We want to find, among 8 films that contain phosphorus, one with an electron affinity of 4.753 eV give or take 0.040 eV. Each candidate is calculated in turn using CP2K with PBE+D4. Structure relaxation was done in an earlier step, using PBE. Each candidate's band gap is known from previous calculations and is listed below.

```
candidate        crystal structure   film  band gap (eV)
CuSi2P3(11-20)                P3m1  3.7 Å            0.8
Al4GaP5(11-20)                 R3m  7.8 Å            1.4
GaBPN(11-20)                   R3m  4.8 Å            0.5
Al4InAs2P3(010)                 Cm  6.0 Å            0.5
Ga2InAsP2(100)                Imm2  8.1 Å            1.3
Al4SbAsP2(010)                  Cm  4.1 Å            2.0
Al2InAs2P(100)                Imm2  4.1 Å            1.9
Ga2SbP(11-20)                  R3m  6.2 Å            0.2
```

Earlier results for films that contain phosphorus show that those with a larger band gap mostly have a smaller electron affinity. This guides which candidate to try next.

The first candidate is Al4GaP5(11-20), and its electron affinity comes out at 4.451 eV.

Too low, so we pick a candidate with a smaller band gap. CuSi2P3(11-20) has 0.8 eV and gives 4.652 eV.

The result is below the target. Next is GaBPN(11-20), whose band gap is smaller at 0.5 eV, and it comes out at 4.748 eV.

That matches 4.753 eV within the tolerance, so this crystal is the one, found after three runs.